The band gap of 9 crystals that contain yttrium is calculated one candidate at a time, with RPBE in GPAW, until one reaches 1.6 eV within 0.2 eV. Earlier calculations provide the volume per atom listed below for each candidate.

| candidate | structure | volume per atom (Å³) |
|---|---|---|
| Y2SO2 | P-3m1 | 16.9 |
| YRe2SiC | Cmcm | 15.9 |
| YInN2 | P3m1 | 17.5 |
| LaYO3 | P3m1 | 15.7 |
| Y2O3 | R-3c | 15.0 |
| YAlO3 | R-3c | 10.7 |
| YBi | rock salt | 32.6 |
| YPtBi | half-Heusler | 26.1 |
| Y2Re4Si2BC | C2/m | 16.2 |

The choice is guided by earlier results for crystals that contain yttrium: a larger volume per atom usually comes with a smaller band gap.

Starting with YPtBi gives a band gap of 0.0 eV. The value falls short of the target, so the next candidate has a smaller volume per atom. YInN2, at 17.5 Å³, gives 0.6 eV. The value lies below the target, so Y2O3 is chosen for its smaller volume per atom, 15.0 Å³. It yields 4.7 eV. Following a linear estimate, the target should lie at a volume per atom of about 16.9 Å³. No remaining crystal is closer to this than Y2SO2, at 16.9 Å³. Its result is 3.1 eV. No candidate was found for the target of 1.6 eV. The expected volume per atom lies between 16.9 Å³ and 17.5 Å³, as set by the results and the search rule, and no untried candidate has a value there. YInN2 came closest, with 0.6 eV.